Here the goal is a mean nearest-neighbour distance of 2.0268 Å for ZrTi2Pb3O9 (Pmm2), within 0.0009 Å, and the setting to vary is biaxial strain in the (001) plane. All runs use PBEsol in VASP 6.6.1. Settings other than -1, 0, +1 and +2 % could not be run, so only those values are covered.

Starting at +2 %, the result is 2.0324 Å.

Given that stretching a crystal usually moves its atoms apart and that the result is too high, +1 % is next. That run returned 2.0264 Å.

Close enough: the result is within tolerance, and two runs were needed in total.

Between the runs, an interpolation puts exactly 2.0268 Å at roughly +1.07 %.